### Selecting among crystals that contain lithium by longitudinal speed of sound

Among 12 crystals that contain lithium, one with a longitudinal speed of sound of 4.122 km/s, within 0.100 km/s, is sought. Calculations use PBEsol in VASP 6.6.1, one candidate per run.

Earlier calculations give the volume per atom for each candidate:

| candidate | structure | volume per atom (Å³) |
|---|---|---|
| LiAgGeN2 | P-4m2 | 11.9 |
| LiAl2Pt | Heusler | 13.8 |
| NaLiSe | half-Heusler | 22.1 |
| Li2TaNbO6 | Pmm2 | 12.3 |
| Li7VO6 | R3 | 8.5 |
| Li4SeS | P4/mmm | 16.3 |
| Na5LiS3 | Imm2 | 21.7 |
| LiIn2Rh | Heusler | 16.6 |
| Cs2LiGaCl6 | Fm-3m | 25.2 |
| KLiI2 | P4/mmm | 35.8 |
| LiMg | CsCl type | 19.9 |
| Li2ZnSnS4 | I-42m | 20.8 |

In earlier results for crystals that contain lithium, the volume per atom and the longitudinal speed of sound mostly move in opposite directions. A candidate with a larger volume per atom is therefore expected to have a lower longitudinal speed of sound.

Starting with Li7VO6, the calculated longitudinal speed of sound is 7.881 km/s. The result is above target. Next is NaLiSe, with a larger volume per atom of 22.1 Å³, giving 4.123 km/s. The result lies within the tolerance, so the search stops at this crystal.